The aim was to find the share of Y replaced by Lu at which the density of Y2O3 (R-3c) reached 8.622 g/cm³, within 0.200 g/cm³. Calculations with PBEsol in the unnamed plane-wave code were used to answer this. Only the settings 0, 25, 50, 75 and 100 % were available for the runs.

The first run, at 0 %, gave 5.252 g/cm³.

A value that was too low came from the first run, which had used the setting at the end of the range. The search therefore continued with 25 % on the only side left, and this run gave 6.352 g/cm³.

Following a straight line through the last two points, the target was expected at about 77 %. The next run, at 75 %, gave 8.651 g/cm³.

The tolerance was met at this point, and the search ended.

For reference, the runs described above are listed below in the order in which they were made.

| share replaced (%) | density (g/cm³) |
|---|---|
| 0 | 5.252 |
| 25 | 6.352 |
| 75 | 8.651 |